The task is to find one of 9 crystals of space group Cm that contain tellurium whose formation energy is -0.09 eV/atom, within 0.02 eV/atom. The formation energy is obtained from calculations with PBE+D3(BJ) in the unnamed code, made for a single candidate at a time. The mean atomic mass is already known for every candidate and is listed in the table below.

| candidate | mean atomic mass (u) |
|---|---|
| BiSb3Te4Se2 | 124 |
| In6TeSe2S3 | 89 |
| Ga3In3Te4Se2 | 102 |
| BiSb3Te6 | 134 |
| NbW3Te3S5 | 99 |
| BiSb3Te3Se2S | 115 |
| Ti2W2Te3S5 | 84 |
| Sb3AsTe2Se3S | 96 |
| Ga6TeSe2S3 | 67 |

Among crystals of space group Cm that contain tellurium, a higher mean atomic mass has mostly gone together with a higher formation energy in earlier results. The search makes use of this tendency.

Taking NbW3Te3S5 as the first candidate, we obtain a formation energy of -0.68 eV/atom. This is too low, so a crystal with a higher mean atomic mass comes next: BiSb3Te4Se2, whose mean atomic mass is 124 u. It gives -0.22 eV/atom. Taking the last two results as lying on a straight line, one expects the target near a mean atomic mass of 131 u. We therefore calculate BiSb3Te6, whose mean atomic mass of 134 u is the closest left, and obtain -0.10 eV/atom. This meets the target -0.09 eV/atom within the tolerance, and the search among the crystals concludes after three runs.